## A prescribed volume per atom for Si3C (R3m) and the pressure required to reach it

For Si3C (R3m), the pressure is sought at which the volume per atom amounts to 13.4 Å³, with a tolerance of 0.1 Å³. Calculations with Tersoff in LAMMPS 22 Jul 2025 serve to find it. The settings open to calculation are restricted to 0, 5, 10 and 15 GPa.

At 0 GPa, the first run yields 14.4 Å³. Because the current result is too high and pressure lowers the volume per atom, the search proceeds to 5 GPa. The value found there is 13.9 Å³. From a straight line through the two most recent results, the target is expected at about 10.0 GPa. At 10 GPa, the closest setting available, 13.4 Å³ is obtained. The deviation from the target of 13.4 Å³ is within the tolerance, so the search stops here, after three runs in all.